Target: an effective electron mass of 0.094 mₑ, within 0.008 mₑ, among 9 crystals that contain nitrogen. Calculations are optB88-vdW in SIESTA, one candidate per run. The structures are not relaxed at this level. I took them from a PBE relaxation done beforehand. Here is the band gap of each candidate, as known from earlier work:

| candidate | structure | band gap (eV) |
|---|---|---|
| ScAlGa2N4 | R3m | 1.2 |
| ZrSiN2O | Cc | 3.2 |
| Sc4InN5 | C2/m | 0.8 |
| Y2ScInN4 | Cm | 1.0 |
| ScIn5N6 | Pmm2 | 0.3 |
| Al3P3N8 | R-3m | 0.6 |
| Ga2BAsN4 | Pm | 0.5 |
| Y4AlN5 | R-3m | 0.4 |
| Nb3Al3N8 | R-3m | 0.8 |

Previous results for crystals that contain nitrogen link a larger band gap with a larger effective electron mass in most cases, and I choose the next candidate with that in mind. The first candidate is ZrSiN2O, and its effective electron mass comes out as 2.268 mₑ. The result is above the target, so I picked ScIn5N6, with a smaller band gap of 0.3 eV. Result: 0.094 mₑ. This is within tolerance, so the search ends here after two runs.